Calculations with LDA in CP2K are used to identify which of 12 crystals that contain tellurium reaches an effective hole mass of 0.121 mₑ, within 0.030 mₑ, by taking the candidates one at a time. The structures used here were not relaxed with the same method but had been relaxed beforehand with r2SCAN+D3(BJ).

From earlier calculations, we know the band gap of each candidate. The values are collected in the table below.

\begin{tabular}{lrr}
\hline
candidate & structure & band gap (eV) \\
\hline
BiSbTe2Se & Cm & 0.400 \\
In2TeSe & C2/m & 0.458 \\
Bi2Te3 & R-3m & 0.346 \\
Mo2TeS3 & Cm & 0.753 \\
Ga2InTeSe2 & Cm & 0.306 \\
Al2Ga6TeSe7 & P3m1 & 0.475 \\
GaIn3Te2S2 & P3m1 & 0.313 \\
Ga3In3Te4Se2 & Cm & 0.455 \\
GaTe & C2/m & 0.858 \\
Mo5Te2Se8 & Cm & 0.808 \\
MoTeS & R3m & 0.418 \\
Mo4TeSe4S3 & Cm & 0.579 \\
\hline
\end{tabular}

For crystals that contain tellurium, earlier results suggest that the band gap and the effective hole mass tend to rise together: a larger band gap mostly comes with a larger effective hole mass. This guides the choice of candidates. The search begins with Al2Ga6TeSe7, which yields 0.265 mₑ. Being above the target, the result points toward a smaller band gap, so we calculate BiSbTe2Se (0.400 eV) and find 0.276 mₑ. The result for BiSbTe2Se moved away from the target, against the rule of thumb, so the band gap is clearly not all that counts. The search continues nonetheless. Because the last value is too high, the next candidate should have a smaller band gap. GaIn3Te2S2, at 0.313 eV, is chosen and yields 0.250 mₑ. That result is too high, so a crystal with a smaller band gap comes next: Ga2InTeSe2, whose band gap is 0.306 eV. It gives 0.142 mₑ. This crystal is therefore the one the search was looking for.